## Locating the strain along [110] under uniaxial stress at which Ba2HfTiO6 (P4/mmm) attains a given transverse strain

For Ba2HfTiO6 (P4/mmm), the question is which strain along [110] under uniaxial stress brings the transverse strain to 0.12 %, within 0.02 %. This is answered by calculations with PET-MAD-S 1.6 in UPET 0.3.1. Runs are limited to -1, -0.5, +0.5 and +1 %, and no intermediate settings are available.

The initial calculation at −1 % yields 0.24 %.
Physically, a crystal that is stretched in one direction usually shrinks across it. As the value so far is too high, the next run was made with +0.5 %, which yields −0.11 %.
A straight line through the last two runs reaches the target at about −0.49 %. The nearest available setting is −0.5 %, which gives 0.12 %.
This agrees with the target of 0.12 % within the tolerance, and the search ends after three runs.

For reference, every run discussed so far is summarised below, in the order in which it was made.

```
strain (%)  transverse strain (%)
−1                           0.24
0.5                         −0.11
−0.5                         0.12
```